For RbKNb2O6 (P4/mmm), the mean nearest-neighbour distance should reach 2.1766 Å, give or take 0.0004 Å. The setting varied is the strain along [001] under uniaxial stress, and each run uses r2SCAN in the unnamed plane-wave code. Runs are available only at the following settings: -1.6, -0.8, 0, +0.8 and +1.6 %.

Starting at 0 %, the calculation gives 2.1744 Å. At this point the value is too low. We know that stretching a crystal usually moves its atoms apart. Following that, the next choice is +0.8 %, and the result is 2.1766 Å. The result lies within the tolerance, and the search is finished.